## Searching among crystals that contain palladium for a chosen mean nearest-neighbour distance

The question here is which of 9 crystals that contain palladium has a mean nearest-neighbour distance of 2.2177 Å, to within 0.0300 Å. I calculated the mean nearest-neighbour distance of the candidates one after another with PET-MAD-S 1.6, using UPET 0.3.1. The mean atomic mass of each candidate is already known and is listed in the table below.

| candidate | structure | mean atomic mass (u) |
|---|---|---|
| Pd3Pt | Cu3Au type | 128.59 |
| YPd2Sb2 | P4/nmm | 109.05 |
| Pd2Pt2Si3Ge | Pm | 94.99 |
| Cs2PdC2 | P-3m1 | 79.25 |
| LaPd3Se4 | Pm-3n | 96.76 |
| PdAs2O6 | P-31m | 39.14 |
| Zn2Cd4PdPt | Pmm2 | 110.24 |
| K2PdC2 | P-3m1 | 41.73 |
| La2Pd2Bi | P4/mbm | 139.93 |

Among crystals that contain palladium, a higher mean atomic mass has in earlier calculations mostly gone together with a larger mean nearest-neighbour distance, and I relied on this to choose the next candidate. The search opened with K2PdC2, which yielded 2.1031 Å. Since the result is below the target, the next candidate was Pd2Pt2Si3Ge, with a higher mean atomic mass of 94.99 u. This gave 2.4407 Å. Since the result is above the target, the next candidate was Cs2PdC2, with a lower mean atomic mass of 79.25 u. This gave 2.2327 Å. This matches the target of 2.2177 Å within the tolerance, so the search ended here after three runs.